Setting the density of GaAs (zinc blende) through the biaxial strain in the (111) plane

We want to know at which biaxial strain in the (111) plane the density of GaAs (zinc blende) comes to 5.502 g/cm³, give or take 0.020 g/cm³. The calculations were done with bond-order in LAMMPS 22 Jul 2025. I should say that runs are possible at -4.5, -3, -1.5 and 0 % and at nothing in between.

The first run was at 0 %, with a result of 5.287 g/cm³. Up to now the value is too low. It is known that stretching a crystal usually lowers its density. Following that, the search moves on to −3 %, where the result is 5.512 g/cm³. That meets the target within the tolerance, so there was no need to go further. In all, the search used two runs.